# Strain along [100] under uniaxial stress and the uniaxial stress of MgZnO2 (Pmc2_1): locating a target value

The task is to find the strain along [100] under uniaxial stress at which MgZnO2 (Pmc2_1) has a uniaxial stress of -1.29 GPa. A deviation of 0.20 GPa is allowed. Each run is a calculation with PBEsol, done in the unnamed code. Only the following settings can be computed: -2, -1, +1 and +2 %.

The first setting is +2 %. The value there is 2.35 GPa.

The value so far is too high. We know that more stretching needs more tensile stress. So the next setting is -1 %, on the side this points to. It gives -1.24 GPa.

The result lies within the tolerance. We are done after two runs.